## TiNbAlRu (F-43m): control of the Fermi velocity by variation of the pressure

The question addressed here is which pressure yields a Fermi velocity of 2.56 ×10⁵ m/s for TiNbAlRu (F-43m), within 0.01 ×10⁵ m/s. It is answered by PBE calculations in FLEUR MaX-R8.1. The settings accessible to the calculations are restricted to 0, 2.5, 5, 7.5 and 10 GPa.

At 0 GPa, a value of 2.40 ×10⁵ m/s is obtained. Since the value at the extreme setting used first was too low, the search was continued on the only remaining side, with 2.5 GPa. A value of 2.46 ×10⁵ m/s was obtained. A straight line through the last two results reaches the target at about 6.7 GPa. The nearest available setting, 7.5 GPa, gives 2.56 ×10⁵ m/s. The result therefore agrees with the target of 2.56 ×10⁵ m/s within the tolerance, so no further runs were made. In total, three runs were required.